Which of 14 crystals that contain indium has a band gap of 1.409 eV, to within 0.200 eV? To answer this, the band gap is calculated for individual candidates in turn, using GLLB-SC in GPAW. The calculations were performed on structures that had been relaxed beforehand with PBEsol.

Known values of the mean atomic mass for the candidates are as follows.

```
candidate          mean atomic mass (u)
In2CdSe4 (Ama2)                   93.99
In2AsP (F-43m)                    83.88
In2O3 (R-3)                       55.53
In2O3 (Pbcn)                      55.53
In2Si2O7 (C2/m)                   36.16
Ga3InO6 (R3)                      42.00
InP (wurtzite)                    72.90
ScInO3 (R3c)                      41.55
In2S3 (Cc)                        65.16
AlInP2 (Pmn2_1)                   50.94
GaInBi2S6 (P-6m2)                 79.49
In2CdSe4 (I-42m)                  93.99
AlGaIn3P5 (Cm)                    59.60
AlGaIn2As4 (Cm)                   78.25
```

Within crystals that contain indium, earlier results show a smaller band gap for most of those with a higher mean atomic mass. This serves as a guide in choosing among the candidates.

1. A first calculation, for In2AsP, gives 0.683 eV.
2. The result lies below the target, so InP is taken next because of its lower mean atomic mass of 72.90 u. It gives 1.571 eV.

This crystal matches the target of 1.409 eV within the tolerance. The search ends after two runs.